Target: a strain normal to the plane of 0.646 % (tolerance 0.100 %) for NbMoN2 (Cm), adjusted through the biaxial strain in the (001) plane. Method: PET-MAD-S 1.6, UPET. The computed settings are restricted to -2, -1, +1 and +2 %.

The search starts at −2 %, with a result of 1.390 %. The result is too high. The side of the next step is fixed by the fact that a crystal that is stretched in a plane usually gets thinner across it, and the run at +1 % gave −0.614 %.

The last two results, connected by a straight line, meet the target at about −0.9 %. At −1 %, the closest available setting, the result is 0.680 %. This meets the target within the tolerance, so the search terminates.